Which of 10 crystals of three elements reaches a band gap of 2.446 eV within 0.300 eV? We answer this by calculating each candidate in turn with HSE06+D4 in the unnamed code. Before these calculations, we relax the crystal structures with PBEsol.

The following table lists the mean atomic mass, known beforehand for every candidate.

\begin{tabular}{lr}
\hline
candidate & mean atomic mass (u) \\
\hline
Ca2BrCl3 (P-6m2) & 44.40 \\
GaInO3 (Cm) & 46.51 \\
LiCuS (P4\_2/mmc) & 34.18 \\
MgSiN2 (Pna2\_1) & 20.10 \\
Ga7SbAs6 (R3m) & 75.67 \\
Al2Ga3N5 (R3m) & 33.32 \\
Al2SiO5 (P-1) & 20.26 \\
In7SbAs6 (R3m) & 98.22 \\
InAgO2 (R-3m) & 63.67 \\
Al2SiO5 (Cmcm) & 20.26 \\
\hline
\end{tabular}

The search draws on earlier results for crystals of three elements, in which the band gap is mostly smaller where the mean atomic mass is higher.

1. Al2SiO5 (P-1) comes first and gives 7.603 eV.
2. Since the value lies above the target, we choose a higher mean atomic mass and calculate InAgO2 (63.67 u), which gives 1.629 eV.
3. The value falls short, so we move to Ca2BrCl3, with a lower mean atomic mass of 44.40 u. It returns 5.226 eV.
4. The result exceeds the target. We therefore pick GaInO3, whose mean atomic mass is higher at 46.51 u, and obtain 3.078 eV.

After four runs, the search ends without a match. The results so far and the search rule place the mean atomic mass of the wanted crystal between 46.51 u and 63.67 u, yet none of the untried candidates falls in that range. The closest result belongs to GaInO3, at 3.078 eV.